Calculations at the PBEsol level in VASP 6.6.1 were used to locate the strain along [100] under uniaxial stress at which ZnSnAsP (I2_12_12_1) attains a minimum direct gap of 0.27 eV, to within 0.01 eV. Runs can be carried out only at 0, +1.2, +2.4 and +3.6 %, with no intermediate settings.

Starting at 0 %, we obtain 0.32 eV. With the first run placed at one end of the range of settings and its result too high, all remaining candidates lie on a single side. Among them, +2.4 % comes next, and it gives 0.23 eV. According to a linear estimate from the last two runs, the target is reached at about +1.3 %. At +1.2 %, the closest available setting, we find 0.28 eV. The result lies close enough to 0.27 eV to fall within the tolerance, and no further runs are needed.